We want to know at what biaxial strain in the (001) plane the Drude plasma energy of Ta (bcc) comes to 8.982 eV, give or take 0.008 eV. To find out, we run PBE in FLEUR. All structures used here were first relaxed with PBEsol. You can pick from -1, -0.5, 0, +0.5 and +1 %, and no other settings are possible for the runs.

We start at 0 % and get 9.066 eV.

That is too high. One run does not tell us which way to go, so we make a second run at -0.5 %, which gives 9.113 eV.

From the last two runs, a linear estimate puts the target at roughly +0.89 %. We run at +1 %, as close as we can get, and obtain 8.978 eV.

This is within the tolerance of the target, so the search stops here.